We look among 9 crystals that contain aluminium for one whose bulk modulus equals 170 GPa to within 4 GPa. Each candidate in turn receives an RPBE calculation in SIESTA. The table below lists the formation energy for every candidate, taken from earlier calculations.

```
candidate    structure  formation energy (eV/atom)
Sc3AlO6             R3                      −3.227
AlSb          wurtzite                      −0.211
AlGaInP3          P3m1                      −0.407
Al2PN             P3m1                      −0.684
Al4NiPt           I422                      −0.569
Al2Ni             Immm                      −0.398
Ba2NbAlO6        Fm-3m                      −2.874
Al2Co           I4/mmm                      −0.410
AlSb       zinc blende                      −0.219
```

The choice of the next candidate follows a trend seen in earlier results for crystals that contain aluminium: a higher formation energy mostly comes with a lower bulk modulus.

The search starts with AlSb (wurtzite). Its bulk modulus is 48 GPa.

This result is too low, so we turn to a crystal with a lower formation energy: Sc3AlO6, whose formation energy is −3.227 eV/atom. It gives 169 GPa.

This is the crystal the search looks for, and the search ends after two runs.